Using GPAW 26.7.0 with LDA, we calculate the minimum direct gap of 12 crystals of space group P4_2/mnm, one at a time, until one reaches 1.4 eV within 0.2 eV. From earlier calculations, the candidates have the following values of mean nearest-neighbour distance.

\begin{tabular}{lr}
\hline
candidate & mean nearest-neighbour distance (Å) \\
\hline
SiO2 & 1.76 \\
AlP & 2.34 \\
BaO & 2.53 \\
ZnSe & 2.38 \\
GeO2 & 1.88 \\
GaN & 1.93 \\
BeO & 1.61 \\
TiO2 & 1.93 \\
AlSb & 2.63 \\
AlAs & 2.42 \\
AlN & 1.86 \\
Ga3Ru & 2.42 \\
\hline
\end{tabular}

We are guided by a trend from earlier results for crystals of space group P4_2/mnm: a larger mean nearest-neighbour distance mostly comes with a smaller minimum direct gap. Our first calculation, for SiO2, yields 5.6 eV. To bring the value down, the search moves to a larger mean nearest-neighbour distance and takes AlAs (2.42 Å), which gives 1.5 eV. This is the crystal we were after, which completes the search.